For ZrTiMo2Si4 (Pmm2), which strain along [001] under uniaxial stress brings the mean nearest-neighbour distance to 2.5740 Å, within 0.0005 Å? We calculate it with r2SCAN, using VASP 6.6.1. The available runs are at -2, -1, 0, +1 and +2 % only.

The first calculation is at 0 %, and it gives 2.5717 Å. This is below the target, and one run is not enough to know which way to move. At +2 % the result is 2.5669 Å. Fit a straight line to the last two results and the target lands at roughly -1.0 %. At -1 %, the nearest setting, we get 2.5739 Å. That lands within the tolerance around the target 2.5740 Å, and we stop.